The task in this entry is to find, among 12 films with (110) faces, one whose minimum direct gap is 5.36 eV within 0.20 eV. Each candidate is calculated separately with r2SCAN+rVV10 in the unnamed code. The following table collects the mean nearest-neighbour distances of the candidates, taken from earlier calculations.

| candidate | crystal structure | film | mean nearest-neighbour distance (Å) |
|---|---|---|---|
| YPO4(110) | I4_1/amd | 9.7 Å | 1.6646 |
| TiO2(110) | Pbcn | 7.0 Å | 1.8248 |
| Y2Si2O7(110) | C2/m | 10.7 Å | 1.7314 |
| PbTe(110) | rock salt | 9.0 Å | 3.0521 |
| GaP(110) | zinc blende | 15.6 Å | 2.3377 |
| HfO2(110) | P4_2/mnm | 10.4 Å | 2.0138 |
| Cs3AlF6(110) | Fm-3m | 13.0 Å | 2.1446 |
| YTaO4(110) | C2/c | 14.2 Å | 1.9553 |
| Cs2PtBr6(110) | – | 8 Å, Br at the surface | 2.7457 |
| MgZnTe2(110) | I-42d | 15.5 Å | 2.6514 |
| TiNiGe(110) | half-Heusler | 7.9 Å | 2.3594 |
| HfNiGe(110) | half-Heusler | 8.2 Å | 2.4371 |

For films with (110) faces, earlier results show that a smaller minimum direct gap mostly comes with a larger mean nearest-neighbour distance. This guides my choice among the candidates. The first candidate is GaP(110), and its minimum direct gap comes out as 1.96 eV. The value falls short of the target. Next comes Y2Si2O7(110), with a smaller mean nearest-neighbour distance of 1.7314 Å, and it gives 4.81 eV. That is too low, so I turn to a crystal with a smaller mean nearest-neighbour distance: YPO4(110), whose mean nearest-neighbour distance is 1.6646 Å. It gives 5.38 eV. The search is complete after three runs, since this is the crystal sought.